# Screening crystals of space group R-3m by mean nearest-neighbour distance

For 15 crystals of space group R-3m, a mean nearest-neighbour distance of 2.834 Å is sought, within 0.040 Å. One candidate at a time is calculated, using SevenNet-0 in SevenNet. The table below gives the known mean atomic mass of every candidate.

\begin{tabular}{lr}
\hline
candidate & mean atomic mass (u) \\
\hline
Ti2MnNi3O8 & 32.5 \\
CuMo & 79.7 \\
Sr2NCl & 56.2 \\
Al3GaH12 & 10.2 \\
Er2Al3Cu & 79.8 \\
RbBiF4 & 61.7 \\
In2TeO & 93.3 \\
LiAlF4 & 18.3 \\
Ti3Zn2O8 & 31.0 \\
Sc4Al2CuIr & 61.2 \\
Ru3Mo2 & 99.0 \\
FeNi3 & 58.0 \\
ZnSiN2 & 30.4 \\
MgHgO2 & 64.2 \\
Sr2SO & 55.8 \\
\hline
\end{tabular}

Among crystals of space group R-3m, a higher mean atomic mass has mostly been found together with a larger mean nearest-neighbour distance. The choice of candidates is guided by this.

For Sr2SO, taken first, a mean nearest-neighbour distance of 2.776 Å is found.

This is too low. So a crystal with a higher mean atomic mass is taken next: Sc4Al2CuIr, with 61.2 u. It gives 2.832 Å.

This crystal is accordingly the one looked for, and no further crystals are examined.